### Search for a chosen band gap among crystals of space group P3m1 that contain sulfur

The search looks among 12 crystals of space group P3m1 that contain sulfur for one with a band gap of 1.09 eV, within 0.07 eV. Each candidate is calculated in turn with r2SCAN in GPAW. Each candidate's mean atomic mass is known beforehand, as listed below.

| candidate | mean atomic mass (u) |
|---|---|
| ZnSn3S4 | 68.7 |
| Hg2SeS | 128.1 |
| BeCdSeS | 58.1 |
| Ge3TeSeS | 76.1 |
| Cd5HgS6 | 79.6 |
| Hg3Te2S | 148.2 |
| Mg3HgS4 | 50.2 |
| ScAgS2 | 54.2 |
| Be2CdHgS4 | 57.4 |
| Zn2Cd2SeS3 | 66.3 |
| Sn3TeSeS | 99.1 |
| Pb3TeSeS | 143.4 |

For crystals of space group P3m1 that contain sulfur, earlier results link a higher mean atomic mass with a smaller band gap in most cases. The choice of the next candidate followed this rule. The search starts with Ge3TeSeS. The result is 0.58 eV. This falls short of the target. ScAgS2 is chosen next, since its mean atomic mass of 54.2 u is lower. The result is 1.84 eV. From the last two results, a linear estimate gives a mean atomic mass of about 67.2 u. The next candidate is Zn2Cd2SeS3, with 66.3 u. It gives 1.21 eV. By a linear estimate, the target lies at a mean atomic mass of about 68.6 u. The nearest candidate left is ZnSn3S4 (68.7 u). It gives 1.02 eV. This crystal is therefore the one sought.